The question was at which strain along [001] under uniaxial stress the volume per atom of ZnCu2GeTe4 (I-42m) reached 26.493 Å³, within 0.010 Å³. It was answered with PBEsol calculations in the unnamed code. Runs were available for -1.5, 0, +1.5 and +3 %, and only for these.

The run at 0 % came first and yielded 26.588 Å³.
-1.5 % was run next and gave 26.489 Å³. It lay on the side indicated by physics, since stretching a crystal usually gives it more volume and the value so far had been too high.
With this the target of 26.493 Å³ was met within the tolerance, and the search stopped.
Interpolation between the runs put exactly 26.493 Å³ at about -1.44 %.